Calculations with revPBE in GPAW are used to find at which strain along [0001] under uniaxial stress the mean nearest-neighbour distance of SiC (wurtzite) comes to 1.901 Å, within 0.001 Å. Runs could be performed at -2.4, -1.2, 0, +1.2 and +2.4 % and at no other settings.

A first calculation at +1.2 % gives 1.907 Å.

Here the value was too high, and stretching a crystal usually moves its atoms apart. The next setting chosen on that basis was 0 %, giving 1.904 Å.

By a linear estimate from the last two runs, the target lies at about -1.2 %. At -1.2 %, the nearest setting available, the value is 1.901 Å.

The result falls within the tolerance, which concluded the search.